Target: a shear modulus of 119.4 GPa within 4.0 GPa. Candidates: 12 crystals of four elements. Calculations: PET-OMat-S, UPET, one at a time. The table lists the volume per atom of each candidate as obtained in earlier calculations.

| candidate | structure | volume per atom (Å³) |
|---|---|---|
| Al2In2AsN5 | R3m | 13.48 |
| Al2GaInSb4 | P1 | 31.65 |
| BaSrPt2P2 | P-3m1 | 23.50 |
| TaCr2CN2 | P3m1 | 9.16 |
| NiPtSiGe | P2_1 | 14.42 |
| YZr2Al3Ni3 | Cm | 16.69 |
| Sc6AlInN8 | P2/m | 11.35 |
| YCd4BiO4 | P4/mmm | 19.14 |
| TaWMoC2 | R3m | 12.15 |
| Li6VPO8 | Pm | 10.42 |
| Mg5Zn3Se7S | R3m | 25.19 |
| NiCuAg4Sn2 | P-4m2 | 17.44 |

Trend for crystals of four elements from earlier results: larger volume per atom, mostly lower shear modulus. The candidates are chosen accordingly.

Starting with NiCuAg4Sn2, the shear modulus comes out as 17.5 GPa. The result falls short of the target. Next: TaCr2CN2, whose volume per atom is smaller (9.16 Å³). Result: 203.9 GPa. Estimate (straight line, last two results): volume per atom of 12.91 Å³. Remaining candidate closest to it: Al2In2AsN5, 13.48 Å³. Result: 49.8 GPa. Linear estimate from the last two results: volume per atom about 11.53 Å³. Closest remaining candidate: Sc6AlInN8, at 11.35 Å³. Result: 127.9 GPa. The last two results, joined by a straight line, place the target near a volume per atom of 11.58 Å³. TaWMoC2, with 12.15 Å³, comes nearest and gives 119.5 GPa. The result matches the target 119.4 GPa, so this is the crystal looked for. The search stops after five runs.